At which biaxial strain in the (001) plane does the volume per atom of NbW2CN2 (Cm) come to 10.61 Å³, within 0.01 Å³? Calculations with PET-MAD-S 1.6 in UPET are used to answer this. Calculations are available only at the following settings: -0.75, 0, +0.75 and +1.5 %.

The search begins at 0 %, which gives 10.52 Å³. It is known that stretching a crystal usually gives it more volume. With the current value too low, the next run therefore uses +1.5 % and returns 10.71 Å³. A linear estimate from the last two runs puts the target at about +0.71 %. The closest setting available is +0.75 %, and it gives 10.61 Å³. The result agrees with the target of 10.61 Å³ within the tolerance, so the search stops here.

The complete record of these runs follows, arranged in the order in which they were performed.

```
strain (%)  volume per atom (Å³)
0                          10.52
1.5                        10.71
0.75                       10.61
```